The question considered here is the biaxial strain in the (001) plane at which NbVO5 (Cm) attains an effective electron mass of 1.30 mₑ, with a tolerance of 0.02 mₑ. Calculations with PBE, carried out in SIESTA 5.4.2, are used to answer it. The geometries were not optimized with the present method. They had been relaxed with PBEsol in advance. Calculations are available only at -3.6, -2.4, -1.2 and 0 %.

A first calculation at 0 % yields 1.20 mₑ.

A value that is too low at the very edge of the range leaves only one direction open. Accordingly, -1.2 % is tried next, with a result of 1.31 mₑ.

The result meets the target of 1.30 mₑ within the tolerance, so the search stops after two runs.

By interpolation between the runs, the exact target of 1.30 mₑ would correspond to about -1.09 %.